Among 8 crystals of two elements, a crystal is sought whose mean nearest-neighbour distance is 2.1197 Å, to within 0.0200 Å. For this purpose the mean nearest-neighbour distance is calculated candidate by candidate with PBEsol using VASP.

The following table gives the mean atomic mass of the candidates, which is available before any calculation is made.

| candidate | structure | mean atomic mass (u) |
|---|---|---|
| NbMo5 | P4/mmm | 95.44 |
| GaP | Pa-3 | 50.35 |
| BeS3 | P-42_1m | 26.30 |
| Co6Ir | Cmcm | 77.97 |
| MnIr3 | P6_3/mmc | 157.90 |
| Al6Ga | C2/m | 33.09 |
| Au5Sn | R32 | 183.93 |
| HfTa | P-3m1 | 179.72 |

Among crystals of two elements, earlier results indicate that the mean nearest-neighbour distance is mostly larger where the mean atomic mass is higher. The candidates are selected with this in mind.

The calculation is first performed for HfTa, yielding a mean nearest-neighbour distance of 2.9927 Å.

To lower the result, a crystal with a lower mean atomic mass is required, and Al6Ga, with 33.09 u, is selected. It gives 2.8337 Å.

This result is too high, so a crystal with a lower mean atomic mass is taken next: BeS3, with a mean atomic mass of 26.30 u. It gives 2.1161 Å.

This crystal is therefore the one that was sought, and the search ends.